The target is a band gap of 5.08 eV, within 0.20 eV. There are 8 crystals of three elements to choose from. Candidates are calculated one by one, using QSGW in VASP. Before these calculations, the structures were relaxed. The method for that step was r2SCAN. The table below shows the known mean atomic mass of each candidate.

\begin{tabular}{lr}
\hline
candidate & mean atomic mass (u) \\
\hline
YCuO2 (P6\_3/mmc) & 46.1 \\
BaZrO3 (cubic perovskite) & 55.3 \\
AlInAs2 (P3m1) & 72.9 \\
TiAl2Ru (F-43m) & 50.7 \\
ScAsO4 (Cmmm) & 30.6 \\
MgAl2O4 (spinel) & 20.3 \\
NbTlPt (half-Heusler) & 164.1 \\
TiZnO3 (R-3) & 32.2 \\
\hline
\end{tabular}

Earlier results cover crystals of three elements. In them, the band gap is mostly smaller where the mean atomic mass is higher. This helps decide which candidate to try. The first calculation is for TiAl2Ru. It gives a band gap of 0.81 eV. The result is below the target. A crystal with a lower mean atomic mass is needed. MgAl2O4 has a mean atomic mass of 20.3 u, and it gives 9.49 eV. Draw a straight line through the last two results. It reaches the target near a mean atomic mass of 35.7 u. The closest remaining candidate is TiZnO3, with 32.2 u. Its result is 6.03 eV. The value is too high. The next crystal, YCuO2, has a higher mean atomic mass: 46.1 u. It gives 5.21 eV. This crystal meets the target of 5.08 eV. The search is complete.